Among 11 crystals of space group P3m1, we seek one with a minimum direct gap of 3.679 eV within 0.090 eV. The calculations use r2SCAN as implemented in GPAW, one candidate at a time.

The following table lists the formation energy of every candidate from earlier calculations.

```
candidate    formation energy (eV/atom)
Zn2HgTe2Se                       -0.484
MgCd2Hg3Te6                      -0.474
Zn4Se3S                          -0.879
Mg4SiSnO8                        -2.624
MgPbS2                           -1.023
Zn2HgS3                          -0.719
BeCd5Se3S3                       -0.736
Al3P2N                           -0.713
NaAgCl2                          -1.356
AlGa2Sb3                         -0.254
Cd4Hg2Se5S                       -0.592
```

The choice of candidates follows a trend in earlier results for crystals of space group P3m1. There, a higher formation energy mostly comes with a smaller minimum direct gap.

Our first candidate, Al3P2N, yields 0.598 eV.

This falls short of the target. The next candidate has a lower formation energy. We choose Mg4SiSnO8, with -2.624 eV/atom, which yields 3.737 eV.

With this result inside the tolerance, the search identifies this crystal and stops.